Using PET-MAD-S 1.6 in UPET 0.3.1, we calculate the longitudinal speed of sound of 11 crystals that contain indium in sequence until one reaches 8.236 km/s within 0.200 km/s. The candidates and their volume per atom, as obtained in earlier calculations, are:

| candidate | structure | volume per atom (Å³) |
|---|---|---|
| Ga2In6Te6SeS | P1 | 27.6 |
| AlGa4In2AuSb8 | Cm | 30.5 |
| In2AsP | C2 | 27.0 |
| Y6ScInN8 | C2/m | 14.0 |
| AlIn3SbAsP2 | Ima2 | 27.2 |
| Al2InAs3 | P3m1 | 24.7 |
| In3AsPN | P3m1 | 22.9 |
| Al3InSb2P2 | Cm | 26.0 |
| Y2Sc2InN5 | Immm | 13.0 |
| Sc3InN4 | Pmmm | 11.6 |
| In2Pt | antifluorite | 21.9 |

For crystals that contain indium, a lower longitudinal speed of sound has mostly been found together with a larger volume per atom, and the selection relies on this.

We start with Y6ScInN8, which gives 7.119 km/s. Too low: the next candidate needs a smaller volume per atom. Sc3InN4, at 11.6 Å³, yields 8.317 km/s. After two runs, this crystal is identified as the one sought.